Target effective electron mass in crystals of four elements

The aim is to find which of 11 crystals of four elements has an effective electron mass of 0.209 mₑ, within 0.030 mₑ. The effective electron mass is calculated for one candidate at a time with r2SCAN+rVV10 in VASP 6.6.1. The calculations use geometries relaxed earlier with PBEsol.

The band gap of each candidate is known from earlier calculations and is listed below.

```
candidate,band gap (eV)
Cd5PbSe4S2 (Cm),1.1
Ga3AsPN (P2_1),1.7
Ti2SnPb3O9 (P4mm),2.0
LaYSc2O6 (P-3m1),3.7
Mg5PbSe4S2 (Cm),1.8
Al4GaInN6 (Cm),2.9
AlInAg2Te4 (I-4),1.1
KLiTa2O6 (Pmm2),2.6
YScGaN3 (Imm2),1.4
LaLu2AlO6 (I4/m),2.6
Mg4Te2SeS (Amm2),2.3
```

The choice is guided by earlier results for crystals of four elements: a larger effective electron mass is mostly found where the band gap is larger. The search starts with LaLu2AlO6, which gives 0.371 mₑ. Since the value is above the target, a crystal with a smaller band gap is chosen next. This is Ti2SnPb3O9 (2.0 eV), which gives 0.825 mₑ. For Ti2SnPb3O9, the result departs from the rule of thumb and moves away from the target. Factors besides band gap play a role here. The search proceeds. Since the value is above the target, a crystal with a smaller band gap is chosen next. This is Cd5PbSe4S2 (1.1 eV), which gives 0.227 mₑ. This crystal is the one that was looked for, and the search ends here.